Runs with PBEsol in GPAW are to find the biaxial strain in the (001) plane at which the strain normal to the plane of HfSiSe (P4/nmm) is -1.6 %, within 0.2 %. Runs are possible only at -2, -1, +1 and +2 %.

Run 1, at -2 %, gives 2.1 %. Value too high. Because a crystal that is stretched in a plane usually gets thinner across it, the search moves to -1 %. Result: 1.0 %.

A straight line through the last two runs reaches the target near +1.4 %. The nearest available setting is +1 %, which gives -0.8 %. A straight line through the last two results points to about +1.9 %. +2 % is the nearest setting and gives -1.5 %. The target of -1.6 % is met within tolerance, so the search stops here.